The aim is to find, among 9 crystals of two elements, a crystal whose transverse speed of sound is 3.6 km/s, to within 0.1 km/s. Candidates are calculated one after the other using PET-OMAD-S in UPET 0.3.1. Each candidate's mean atomic mass is already available, as listed here.

| candidate | mean atomic mass (u) |
|---|---|
| LiPt3 (Cu3Au type) | 148.05 |
| Al3Cu (Cmmm) | 36.12 |
| CuPt (WC type) | 129.31 |
| AlP (wurtzite) | 28.98 |
| SrI2 (fluorite) | 113.81 |
| SnO2 (Pa-3) | 50.24 |
| TiAl (P4/mmm) | 37.42 |
| Si9Sn (Imm2) | 37.15 |
| Ge2B13 (R-3m) | 19.05 |

As a guide, earlier results show that crystals of two elements with a higher mean atomic mass mostly have a lower transverse speed of sound.

1. A first calculation for LiPt3 yields a transverse speed of sound of 2.4 km/s.
2. Since the result is below the target, a crystal with a lower mean atomic mass comes next. SrI2, at 113.81 u, gives 1.3 km/s.
3. Against the rule of thumb, SrI2 ends up further from the target. Clearly the mean atomic mass is not the only thing that matters here, so the search continues. Since the result is below the target, a crystal with a lower mean atomic mass comes next. Ge2B13, at 19.05 u, gives 5.1 km/s.
4. Drawing a straight line through the two latest results, the target should lie near a mean atomic mass of 56.46 u. The closest remaining candidate is SnO2 (50.24 u), which yields 3.7 km/s.

The result falls within the tolerance, so this crystal is the answer and no more candidates need checking.